**Effective hole mass across crystals of space group Cm that contain nitrogen: search for a target value**

This search looks for a crystal with an effective hole mass of 0.47 mₑ, within 0.03 mₑ, among 10 crystals of space group Cm that contain nitrogen. Each candidate in turn gets a rev-vdW-DF2 calculation in VASP 6.6.1.

The table below collects the minimum direct gap of the candidates from earlier calculations.

```
candidate,minimum direct gap (eV)
GaB4As2N3,1.4
B5SbN6,3.2
GaB3AsN3,0.4
B3PN2,1.7
AlB3P2N2,0.9
Al2B3PN4,1.2
GaB3P2N2,0.5
B3AsN2,1.4
ScB5N6,3.1
AlB4P2N3,1.5
```

Earlier results for crystals of space group Cm that contain nitrogen show that those with a larger minimum direct gap mostly have a larger effective hole mass. This guides the choice of the next candidate.

The search begins with ScB5N6. Its effective hole mass comes out at 2.04 mₑ.

Too high, so we turn to GaB3AsN3, whose minimum direct gap of 0.4 eV is smaller. It gives 0.39 mₑ.

A straight line through the last two results puts the target at a minimum direct gap of about 0.5 eV. Of the remaining candidates, GaB3P2N2 comes nearest (0.5 eV) and gives 0.41 mₑ.

Since the value is too low, the next choice is AlB3P2N2, with a larger minimum direct gap of 0.9 eV. The calculation returns 0.45 mₑ.

With this result, the crystal matches the target, and the search finishes.